At which pressure does the lattice parameter a of V (bcc) reach 2.913 Å, within 0.002 Å? We answer this with calculations using PBEsol in VASP 6.6.1. Runs are available at 0, 2.5, 5, 7.5 and 10 GPa and at no other settings.

Starting at 0 GPa, the calculation returns 2.960 Å. The value so far is too high. We know that pressure usually shortens the lattice parameters, so the next setting to try is 5 GPa. It gives 2.936 Å. A linear estimate from the last two runs points to about 9.8 GPa. The nearest setting available is 10 GPa, and there the result is 2.914 Å. That result is close enough to 2.913 Å, and we can stop.